Finding the right biaxial strain in the (001) plane for a chosen minimum direct gap in BiSCl (Pnma)

At which biaxial strain in the (001) plane does the minimum direct gap of BiSCl (Pnma) reach 3.31 eV, within 0.01 eV? Calculations with PBE0@PBE in GPAW can answer this. The atom positions and cell shapes come from an earlier relaxation with r2SCAN+D3(BJ). Runs were possible at a fixed set of settings only. These were -1, -0.5, 0, +0.5 and +1 %.

A first calculation at 0 % gives 3.28 eV.

This falls short of the target. A single run cannot show the trend, so we test −0.5 %. It gives 3.31 eV. That meets the target of 3.31 eV, so the search is over.